Selecting from films with (10-10) faces by ionisation energy

The question is which of 11 films with (10-10) faces reaches an ionisation energy of 4.45 eV, within 0.07 eV. We answer it by calculating one candidate after the other with LDA in GPAW. We did not relax the structures with the same method: that step had already been done with PBEsol. Below is the band gap of each candidate, taken from earlier calculations.

| candidate | crystal structure | film | band gap (eV) |
|---|---|---|---|
| Sn(10-10) | P6_3/mmc | 8.0 Å, H-capped | 0.561 |
| Al3GaIn2N6(10-10) | – | 9 Å, In at the surface | 1.194 |
| GaIn3N4(10-10) | – | 12 Å, Ga at the surface | 0.415 |
| SiC(10-10) | P6_3mc | 10.7 Å, H-capped | 2.505 |
| Al4SbAs3(10-10) | – | 14 Å, Sb at the surface | 0.619 |
| MgO(10-10) | wurtzite | 11.4 Å | 2.859 |
| GaP(10-10) | wurtzite | 13.3 Å | 1.282 |
| SiO2(10-10) | P3_121 | 5.7 Å | 3.674 |
| Al5GaN6(10-10) | – | 9 Å, Al at the surface | 2.863 |
| GeSn(10-10) | wurtzite | 11.2 Å, H-capped | 0.329 |
| AlGaInAs3(10-10) | – | 7 Å, As at the surface | 0.889 |

For films with (10-10) faces, earlier results suggest that band gap and ionisation energy mostly rise together. A candidate with a larger band gap is therefore likely to have a higher ionisation energy, and we choose accordingly.

Starting with Al3GaIn2N6(10-10), we obtain 5.51 eV.

The value lies above the target. Moving to a smaller band gap, we calculate GeSn(10-10), whose band gap is 0.329 eV, and get 4.51 eV.

GeSn(10-10) meets the target with 4.51 eV, close enough to 4.45 eV, after two runs.